## Finding the pressure that gives LaTaP2Cl2 (R-3m) a chosen lattice parameter c

The target is a lattice parameter c of 20.59 Å for LaTaP2Cl2 (R-3m), within 0.10 Å, and the variable to adjust is the pressure. Each run was a calculation with PBE in VASP. The calculations were limited to the settings 0, 2, 4 and 6 GPa. Any answer therefore refers to one of these values rather than to a point in between.

The first run, at 0 GPa, gives 21.61 Å. It is known that pressure usually shortens the lattice parameters. As the result up to this point was too high, this pointed towards 2 GPa, which gave 21.11 Å. A linear estimate based on the last two runs gives about 4.1 GPa. The nearest available setting is 4 GPa, and there the result is 20.60 Å. Since this is within the tolerance, the search stopped at this point, having taken three runs.